**Lattice parameter c of Ni6Cu2PdSn3 (P-3m1) and the pressure required for a given value**

The task is to find the pressure at which Ni6Cu2PdSn3 (P-3m1) has a lattice parameter c of 10.2729 Å, to within 0.0060 Å. The answer is sought through r2SCAN calculations in the unnamed code. Calculations are available at the following settings only: 0, 1.5, 3, 4.5 and 6 GPa.

The search begins at 0 GPa, which gives 10.3578 Å. The search has so far produced a value that is too high. Because pressure usually shortens the lattice parameters, it proceeds to 3 GPa, where the result is 10.2975 Å. A straight line through the last two runs reaches the target at about 4.2 GPa. The nearest available setting, 4.5 GPa, gives 10.2696 Å. This falls within the tolerance of the target, so the search ends.